Finding the biaxial strain in the (001) plane that gives Fe2Ni3Pt3 (P4mm) the wanted in-plane stress

The goal is an in-plane stress of -3.27 GPa, within 0.60 GPa, for Fe2Ni3Pt3 (P4mm). The setting to adjust is the biaxial strain in the (001) plane, and each run uses PBEsol in VASP. You may choose from -2, -1, +1 and +2 %, and no other settings are possible.

A first calculation at +1 % yields 2.75 GPa. So far the result is too high, and it is known that more stretching needs more tensile stress. The search therefore continues with -2 % and obtains -6.81 GPa. The last two runs, joined by a straight line, point to about -0.9 %. At -1 %, the nearest setting available, the result is -3.15 GPa. With this, the result is within the tolerance and we stop after three runs.